The task is to find, among 12 crystals that contain aluminium, one whose elastic constant C33 is 203 GPa to within 7 GPa. Each candidate is calculated in turn with MACE-MPA-0 in MACE 0.3.16. From earlier calculations we already know the mean nearest-neighbour distance of every candidate. These values are collected in the following table.

```
candidate    structure  mean nearest-neighbour distance (Å)
Zr3Al3Cu2Pd      P-62m                                2.645
Al2Ni7Pb2        P-6m2                                2.441
SrHfAl2O6        P-3m1                                1.930
TiAl3Co3Mo        R-3m                                2.581
HfNbAl4C5          R3m                                2.069
TiAl2BiO6           R3                                1.964
Ca2NbAlO6       P4/mmm                                2.056
LiAl7            P-6m2                                2.839
AlWMoC            P3m1                                2.324
Al2Co9Ge        P4/mmm                                2.512
AlGaS3             R-3                                2.395
AlB3As2N2         P3m1                                1.764
```

The search is guided by a trend seen in earlier results for crystals that contain aluminium, where a larger mean nearest-neighbour distance mostly goes with a lower elastic constant C33.

For SrHfAl2O6, our first candidate, the calculation gives 302 GPa. Since we are above the target, we move to a larger mean nearest-neighbour distance. The candidate is AlWMoC (2.324 Å), and it gives 336 GPa. The result for AlWMoC moved away from the target, against the rule of thumb. So mean nearest-neighbour distance is not all that counts, and we carry on with the search. To bring the result down, we pick a crystal with a larger mean nearest-neighbour distance, namely LiAl7 at 2.839 Å. The calculation gives 103 GPa. A straight line through the last two results puts the target at a mean nearest-neighbour distance of about 2.618 Å. Of the candidates left, Zr3Al3Cu2Pd comes nearest, with 2.645 Å, and it gives 164 GPa. Drawing a straight line through the two latest results, we expect the target at a mean nearest-neighbour distance of about 2.521 Å. We take Al2Co9Ge, at 2.512 Å, and obtain 201 GPa. This crystal meets the target of 203 GPa within the tolerance, so it is the one we were looking for. The search took five runs.